We search for the strain along [010] under uniaxial stress that brings the volume per atom of CaI2 (Pnnm) to 37.94 Å³, with a tolerance of 0.01 Å³. Each run uses LDA in VASP. The calculations can be set up for the following settings and no others: -0.8, 0, +0.8 and +1.6 %.

The search begins at 0 %, with a result of 37.83 Å³.

The value so far is too low. Since stretching a crystal usually gives it more volume, the next run uses +1.6 %. It gives 37.94 Å³. This falls within the tolerance. The search is complete after two runs.